### Biaxial strain in the (0001) plane needed for a target volume per atom in SiC (P6_3mc)

The question is which biaxial strain in the (0001) plane brings the volume per atom of SiC (P6_3mc) to 10.86 Å³, within 0.06 Å³. It is answered with PBE in GPAW 26.7.0. Values are available at -3, -1.5, 0, +1.5 and +3 %. Other settings have no entries.

At +3 %, the first run gives 11.13 Å³. The value so far is too high. Since stretching a crystal usually gives it more volume, the next run uses +1.5 %. It gives 10.83 Å³. This is within the tolerance. The search ends here. The runs can be interpolated. This puts exactly 10.86 Å³ at about +1.65 %.